We want the biaxial strain in the (001) plane at which the strain normal to the plane of GeSn3Se4 (Pm) reaches -0.404 %, within 0.050 %. r2SCAN+rVV10 calculations in VASP 6.6.1 answer this. The runs exist for -1, -0.5, +0.5 and +1 %, and for no other settings.

We start at +0.5 %. The result is -0.302 %.

Our current result is too high. Because a crystal that is stretched in a plane usually gets thinner across it, we choose +1 % next. That run gives -0.552 %.

The search ends without a match. Results for +0.5 % and +1 % bracket the target of -0.404 %, but both miss the tolerance. We report +0.5 % as the closest, at -0.302 %. Linear interpolation puts the target near +0.70 %.